**Search over biaxial strain in the (110) plane for the volume per atom of TiCu (P4/nmm)**

At which biaxial strain in the (110) plane does TiCu (P4/nmm) have a volume per atom of 13.407 Å³? Tolerance 0.030 Å³. Runs use r2SCAN in the unnamed plane-wave code. We can compute at -3.6, -2.4, -1.2 and 0 % and at no other settings.

Initial setting 0 %. Got 14.100 Å³.

So far the value is too high. We know that stretching a crystal usually gives it more volume. That points to -1.2 %, which gives 13.881 Å³.

From a straight line through the last two results: about -3.8 %. Nearest setting, -3.6 %, gives 13.411 Å³.

That is within the tolerance. We stop here.